# Finding the share of Ni replaced by Pt that gives CoNi3 (Cu3Au type) a chosen mean nearest-neighbour distance

Calculations with HSE06 in the unnamed code are used to find the share of Ni replaced by Pt at which the mean nearest-neighbour distance of CoNi3 (Cu3Au type) comes to 2.50 Å, within 0.01 Å. The available runs cover 0, 66.7, 83.3 and 100 % and nothing in between.

Starting from 100 %, the calculation gives 2.75 Å. An extreme setting was tried first, and the result was too high. The settings on the far side of it do not exist, so the search turns to 83.3 %. This run gives 2.71 Å. The result is closer, but not yet at the target, so we continue to 0 % and get 2.50 Å. The value meets the target of 2.50 Å within the tolerance. The search is complete after three runs.